# Worked example: choosing from crystals of three elements by minimum direct gap

Among 12 crystals of three elements, which one has a minimum direct gap equal to 1.72 eV, to within 0.20 eV? We answer this by calculating the minimum direct gap of candidates in turn, using HSE06 in VASP. All geometries were taken from earlier relaxations with PBEsol. For every candidate the mean atomic mass is known beforehand, as listed here.

| candidate | structure | mean atomic mass (u) |
|---|---|---|
| Ti3GeO8 | C2 | 28.69 |
| B3SbP2 | Imm2 | 36.02 |
| LiNbO3 | R3c | 29.57 |
| TaAlFe2 | Heusler | 79.91 |
| AlIn3O6 | Cm | 46.74 |
| InAlN2 | C2/m | 42.45 |
| LiTeH | Pmc2_1 | 45.18 |
| KMgF3 | cubic perovskite | 24.08 |
| ZrSO | P4/nmm | 46.43 |
| ZrSiO4 | C2 | 30.55 |
| AlBP2 | P3m1 | 24.93 |
| Pb2SeS | P4mm | 131.36 |

Previous results for crystals of three elements suggest that a higher mean atomic mass generally accompanies a smaller minimum direct gap. The choice of candidate is guided by this. Take InAlN2 first. Its calculated minimum direct gap is 3.14 eV. The result is above the target. The next candidate should have a higher mean atomic mass, and AlIn3O6, at 46.74 u, gives 3.40 eV. Contrary to the rule of thumb, AlIn3O6 takes us further from the target. Clearly the mean atomic mass does not settle the matter alone, and we continue. Since the value is too high, we choose TaAlFe2, with a higher mean atomic mass of 79.91 u, and obtain 1.79 eV. The search is complete: TaAlFe2 gives 1.79 eV, found after three runs.